**Selecting from crystals of space group P6_3mc by band gap**

Using PBE+D3(BJ) in CP2K 2026.2, candidates from 11 crystals of space group P6_3mc are calculated one after another to find a band gap of 2.4 eV, within 0.1 eV. For each candidate, the volume per atom is already known from earlier calculations:

| candidate | volume per atom (Å³) |
|---|---|
| LiCuSb | 17.39 |
| SnC | 16.26 |
| MgZn2O3 | 12.17 |
| AlGa2Bi3 | 32.57 |
| BiTeCl | 32.38 |
| ZnTe | 28.61 |
| SiC | 10.23 |
| ZnHgS2 | 22.65 |
| AlGa2N3 | 11.25 |
| AlGa2Sb3 | 29.23 |
| ZnS | 19.56 |

In earlier results for crystals of space group P6_3mc, the band gap is mostly smaller where the volume per atom is larger. This is used to choose the next candidate.

First in line is MgZn2O3, whose band gap is 1.3 eV. With the result too low, SiC is chosen for its smaller volume per atom of 10.23 Å³. It yields 2.3 eV. Here the search stops, since this crystal meets the target within the tolerance.